AM05 calculations in SIESTA are used to find at which pressure the minimum direct gap of MgPbS2 (P3m1) equals 1.530 eV, within 0.040 eV. The accessible settings are limited to 0, 2, 4 and 8 GPa, and no intermediate values can be run.

A first run at 0 GPa yields 1.761 eV.

With the first run at the end of the available range and its result too high, all remaining candidates lie on one side. 2 GPa is tried next and gives 1.554 eV. Here the result falls within the tolerance, which concludes the search.